This search looks for the biaxial strain in the (010) plane that brings the band gap of Si2GeO6 (C2) to 4.46 eV within 0.01 eV, using Quantum ESPRESSO with PBEsol. Before these calculations, the crystal structures had been relaxed with PBE. The set of settings that can be run is fixed to -1.6, -0.8, 0, +0.8 and +1.6 %.

We start at 0 % and get 4.50 eV.

Too high so far. A second run at -0.8 % will show which direction to take, and it gives 4.53 eV.

From the last two runs, a linear estimate lands at about +1.07 %. The closest setting we have is +0.8 %. There the value is 4.46 eV.

This meets the target within the tolerance. The search took three runs in total.